At which biaxial strain in the (001) plane does the density of Ga2In2SbAs3 (Cm) come to 5.734 g/cm³, within 0.010 g/cm³? We answer this with PBEsol calculations in VASP 6.6.1. The search is limited to the settings -4.5, -3, -1.5 and 0 %.

A run at 0 % comes first. It returns 5.548 g/cm³. The value so far is too low. We know that stretching a crystal usually lowers its density. The next setting is therefore -3 %. It gives 5.741 g/cm³. This is close enough. The search is complete after two runs. An interpolation between the runs puts exactly 5.734 g/cm³ at about -2.89 %.